Which of these 9 crystals of space group I-4m2 that contain oxygen has a band gap of 1.6 eV, within 0.1 eV? I calculated the band gap one candidate at a time with revPBE in GPAW 26.7.0. All structures come from an earlier relaxation with PBEsol.

Known mean atomic mass for all candidates:

<table>
<tr><th>candidate</th><th>mean atomic mass (u)</th></tr>
<tr><td>BaSrCu4O4</td><td>54</td></tr>
<tr><td>BaCu4PbO4</td><td>66</td></tr>
<tr><td>BaCaCu4O4</td><td>50</td></tr>
<tr><td>ZrHfGe2O8</td><td>45</td></tr>
<tr><td>TiSiSn2O8</td><td>37</td></tr>
<tr><td>ZrHfSiGeO8</td><td>42</td></tr>
<tr><td>HfTiO4</td><td>48</td></tr>
<tr><td>Hf2TiSiO8</td><td>47</td></tr>
<tr><td>ZrHfSi2O8</td><td>38</td></tr>
</table>

For crystals of space group I-4m2 that contain oxygen, previous results show the band gap is mostly smaller where the mean atomic mass is higher. We use this to pick the next candidate. ZrHfSi2O8 goes first and comes out at 4.9 eV. Too high. Going to a higher mean atomic mass, I picked BaSrCu4O4 (54 u), which gives 1.7 eV. That matches the target of 1.6 eV, and the search is done after two runs.